Calculations with LDA in VASP are used to locate the pressure at which Hf4Ta3 (Imm2) has a lattice parameter a of 2.83 Å, within 0.01 Å. Calculations are available only at 0, 3, 6 and 12 GPa.

A first calculation at 0 GPa yields 2.87 Å.

It is known that pressure usually shortens the lattice parameters. Given a result that is too high, the search continued with 6 GPa, which gave 2.83 Å.

With this result inside the tolerance, the search is complete.